Calculations with HSE06 in the unnamed code were run one candidate at a time to find which of 10 arsenic-doped crystals had a gap between filled and empty levels of 3.9 eV, within 0.2 eV.

Earlier calculations had given the distance to the site's neighbours for every candidate. The values were as follows.

```
candidate   crystal structure                      defect  mean distance to neighbours (Å)
CuBC4N4                 P-43m  As-doped, cell of 40 atoms                            1.635
Ga4CdSb4Se                R3m  As-doped, cell of 40 atoms                            2.535
BaScCuSe3                Cmcm  As-doped, cell of 36 atoms                            2.385
KPH2O4                   Fdd2  As-doped, cell of 32 atoms                            1.691
MgBi2O6              P4_2/mnm  As-doped, cell of 36 atoms                            1.876
YN                  rock salt  As-doped, cell of 54 atoms                            2.632
MgSiN2                 Pna2_1  As-doped, cell of 32 atoms                            2.197
Cu2HgSiTe4              I-42m  As-doped, cell of 32 atoms                            2.425
Ga2O3                    C2/m  As-doped, cell of 30 atoms                            1.953
WSi2                   P6_222  As-doped, cell of 27 atoms                            2.653
```

Previous results for arsenic-doped crystals pointed to a smaller gap between filled and empty levels in those with a larger distance to the site's neighbours, and this served as the guide for the search. The calculation for the first candidate, As-doped Cu2HgSiTe4, gave 0.0 eV. That was too low, so a crystal with a smaller distance to the site's neighbours came next: As-doped MgBi2O6, whose distance to the site's neighbours was 1.876 Å. It gave 1.2 eV. Since the value was too low, the next candidate had a smaller distance to the site's neighbours. This was As-doped CuBC4N4, with a distance to the site's neighbours of 1.635 Å, and it gave 4.0 eV. This was the crystal in question, found after three runs.